Which strain along [111] under uniaxial stress brings the volume per atom of Be2C (antifluorite) to 6.522 Å³? We accept anything within 0.008 Å³. To find out, we run PET-OMAD-S+D3(BJ) in UPET. There are runs at -0.8, 0, +0.8 and +1.6 %. Those are the only settings we can use.

First try: 0 %. That gives 6.502 Å³. The value came out too low. What we know is that stretching a crystal usually gives it more volume. So +0.8 % is the sensible next step. It gives 6.541 Å³. The target 6.522 Å³ is between two neighbouring settings, 0 % and +0.8 %. Each result is outside the tolerance. The closer of the two is +0.8 %, which gives 6.541 Å³. If we connect the two results with a straight line, it reaches the target at about +0.41 %.